We look for the biaxial strain in the (10-10) plane that brings the in-plane stress of TeO3 (R-3c) to −2.2 GPa within 0.5 GPa, using LDA in VASP 6.6.1. Only -1.6, -0.8, +0.8 and +1.6 % are available as settings for the runs.

The first run, at +0.8 %, gives 2.2 GPa.

We know that more stretching needs more tensile stress. With the current value too high, this points to −0.8 %, which yields −2.3 GPa.

With this run the target −2.2 GPa is met within the tolerance. The search is complete after two runs.